### Finding the strain along [110] under uniaxial stress that gives Ba2ZrTiO6 (P4/mmm) the wanted mean nearest-neighbour distance

We want the strain along [110] under uniaxial stress at which Ba2ZrTiO6 (P4/mmm) has a mean nearest-neighbour distance of 2.1831 Å, give or take 0.0004 Å. I used rigid-ion Morse in LAMMPS 22 Jul 2025 to find it. At the moment the only settings I can compute are -1.2, 0, +1.2 and +2.4 %.

At 0 %, the first result is 2.1807 Å. Right now the value is too low. Since stretching a crystal usually moves its atoms apart, I moved to +2.4 %. The value there is 2.1864 Å.

A straight line through the last two runs reaches the target at about +1.0 %. The nearest available setting is +1.2 %, which gives 2.1834 Å. That is within the tolerance, so the search stops here.